At which pressure does the volume per atom of In2AsP (P-4m2) reach 26.8 Å³, within 0.1 Å³? Calculations with TPSS in VASP answer this. Only the values 0, 1, 2 and 4 GPa can be sampled in the calculations.

The search begins at 1 GPa, which gives 27.3 Å³. The last value was too high. It is known that pressure lowers the volume per atom. This points to 2 GPa as the next setting. The run gave 26.8 Å³. The result is within the tolerance, so the search stops. In total we made two runs.